**Setting the lattice parameter a of InSb (zinc blende) by adjustment of share of Sb replaced by Bi**

At which share of Sb replaced by Bi does the lattice parameter a of InSb (zinc blende) come to 6.56 Å, within 0.01 Å? Calculations with r2SCAN, performed in the unnamed plane-wave code, are used to answer this. Calculations are available only at the following settings: 0, 25, 50, 75 and 100 %.

The search begins at 25 %, which gives 6.61 Å. With the value too high and only one run available, the correct direction is unknown. A run at 75 % gives 6.71 Å. As the last step went the wrong way, the next setting, 0 %, is chosen on the other side. It gives 6.56 Å. This is within the tolerance of the target, and the search ends.